This section describes how I searched for the share of Li replaced by Na at which the mean nearest-neighbour distance of LiCl (rock salt) equals 2.6574 Å within 0.0100 Å, with calculations at the PBE level in Quantum ESPRESSO. Only 0, 25, 50, 75 and 100 % can be used as settings.

At 50 %, the first calculation yields 2.7328 Å. The first result exceeds the target. To find out which way to go, I made a second run at 75 % and obtained 2.7958 Å. Drawing a straight line through the two most recent results puts the target at roughly 20 %. The nearest setting I can use is 25 %. It gives 2.6625 Å. The value is within the tolerance, so the search was complete after three runs.